The aim here is to find the share of Al replaced by In at which Al6SbAs3P2 (Cm) has a lattice parameter c of 6.675 Å, give or take 0.020 Å, using calculations with r2SCAN in the unnamed code. The calculations can only be run at a fixed set of settings, however: 0, 16.7, 66.7, 83.3 and 100 %.

Starting at 100 %, we obtain 7.094 Å. The search began at an extreme setting, and the result came out too high. That leaves settings on one side only. Trying 83.3 % next gives 6.997 Å. A straight line through the last two runs reaches the target at about 28 %. The nearest available setting is 16.7 %, which gives 6.686 Å. That lies within the tolerance, and no further runs are needed.